This section searches 11 crystals of space group P6_3/mmc for a mean nearest-neighbour distance of 2.4836 Å within 0.0200 Å, calculating one candidate at a time with rev-vdW-DF2 in VASP 6.6.1.

Known values of the mean atomic mass for the candidates are as follows.

\begin{tabular}{lr}
\hline
candidate & mean atomic mass (u) \\
\hline
WS2 & 82.7 \\
BN & 12.4 \\
HfSe2 & 112.1 \\
Pd2Si & 80.3 \\
RuSe2 & 86.3 \\
SnTe & 123.2 \\
InS & 73.4 \\
CdSe & 95.7 \\
BSb & 66.3 \\
Mn2BiP2 & 76.2 \\
NbS2 & 52.3 \\
\hline
\end{tabular}

In earlier results for crystals of space group P6_3/mmc, the mean atomic mass and the mean nearest-neighbour distance mostly rise together, a higher mean atomic mass corresponding to a larger mean nearest-neighbour distance. This trend directs the search. Starting with BN, one obtains 1.4491 Å. This is too low, so a crystal with a higher mean atomic mass is taken next: RuSe2, with a mean atomic mass of 86.3 u. It gives 2.5025 Å. This crystal is therefore the one sought, and the search ends.